This report tracks a search: we vary the share of Fe replaced by Mn for Fe (fcc) until its density reaches 8.818 g/cm³ within 0.030 g/cm³, calculating with PET-OMAD-S in UPET. At present the workflow accepts just the settings 0, 25, 50, 75 and 100 %.

We start at 75 % and get 8.961 g/cm³.

This is too high, and one run does not show which way to go, so we make a second run at 100 %. It gives 8.800 g/cm³. The value is close enough to 8.818 g/cm³, so no further runs follow.